## Searching among crystals of space group P4/nmm for a chosen maximum zone-centre phonon frequency without LO shift

Here we search among 11 crystals of space group P4/nmm for a crystal with a maximum zone-centre phonon frequency without LO shift of 183 cm⁻¹, give or take 8 cm⁻¹. Each candidate is calculated separately with SevenNet-l3i5 in SevenNet.

The table below lists the volume per atom of all candidates, taken from calculations done earlier.

```
candidate  volume per atom (Å³)
SrAu2As2                   22.9
CaGaC                      18.1
ZnPbPF                     18.2
MnAlSn                     17.1
ThSbSe                     27.0
SrSbP                      29.2
In2PF                      22.0
ThBiSe                     28.7
CdPtPb                     24.8
PbClF                      21.1
ThAsSe                     24.5
```

Earlier results for crystals of space group P4/nmm show that those with a larger volume per atom mostly have a lower maximum zone-centre phonon frequency without LO shift, and we can use this to guide our choice.

Our first choice is In2PF. Its maximum zone-centre phonon frequency without LO shift turns out to be 238 cm⁻¹.

Since the result is too high, the next candidate should have a larger volume per atom. SrAu2As2, at 22.9 Å³, gives 184 cm⁻¹.

That is close enough to 183 cm⁻¹, which makes this crystal the one we wanted. We needed two runs to find it.